**The minimum direct gap of Ba2TiSnO6 (P4/mmm) as a function of strain along [110] under uniaxial stress**

The aim of this series is to determine at which strain along [110] under uniaxial stress the minimum direct gap of Ba2TiSnO6 (P4/mmm) reaches 1.90 eV, within 0.01 eV. Calculations with RPBE in Quantum ESPRESSO are used to answer this. All calculations start from structures that had previously been relaxed with r2SCAN. Runs are possible at 0, +1.5, +3 and +4.5 % and at no other settings.

The initial run was made at 0 % and produced 2.14 eV. The first run used the setting at one end of the range, and its value came out too high. That leaves only the settings on one side, so +3 % is tried next. It gives 1.98 eV. A straight line through the last two runs reaches the target at about +4.5 %. The nearest available setting is +4.5 %, which gave 1.89 eV. The search is therefore complete, having required three runs in total.